Locating the thickness of a film with (10-10) faces that yields a desired minimum direct gap for CdTe (wurtzite)

Using GPAW with PBE, we search for the thickness of a film with (10-10) faces that brings the minimum direct gap of CdTe (wurtzite) to 1.98 eV within 0.04 eV. Prior relaxation of the structures used PBEsol. No setting other than 4, 7.9, 11.9 and 15.9 Å can be sampled.

Starting from 11.9 Å, the calculation gives 1.35 eV. With the result below the target and only one point available, a run at 15.9 Å tests the direction. It returns 1.23 eV. That step was in the wrong direction. A run on the opposite side, at 7.9 Å, yields 1.51 eV. The step was too small, though correctly directed. The next run, at 4 Å, gives 1.98 eV. This value falls inside the tolerance, which concludes the search.